Below, the strain along [100] under uniaxial stress is varied for ZnFe6Si (P2/m) until its transverse strain lies within 0.030 % of -0.160 %. The calculations were done in VASP 6.6.1 with PBE. Results can be looked up for the settings -1.6, -0.8, +0.8 and +1.6 %, but not for any intermediate setting.

Starting at -0.8 %, we obtain 0.156 %. At this point the result is too high. It is known that a crystal that is stretched in one direction usually shrinks across it. The search therefore continues with +1.6 %, and the value becomes -0.319 %.

A straight line through the two latest points meets the target at roughly +0.80 %, so the next run is at the nearest available setting, +0.8 %. It yields -0.159 %. This meets the target within the tolerance. In total the search took three runs.